**Finding the biaxial strain in its plane that gives InSbTe2Se (single layer) a wanted mean nearest-neighbour distance**

Question: at what biaxial strain in its plane is the mean nearest-neighbour distance of InSbTe2Se (single layer) equal to 2.942 Å, within 0.001 Å? Method: PET-OMat-S calculations with UPET. Keep in mind that runs can be done at -1, -0.5, 0, +0.5 and +1 % and nowhere in between.

We start at -0.5 % and get 2.946 Å. The current value is too high. Since stretching a crystal usually moves its atoms apart, we choose -1 %, and the result is 2.942 Å. This is within the tolerance, so the search stops here.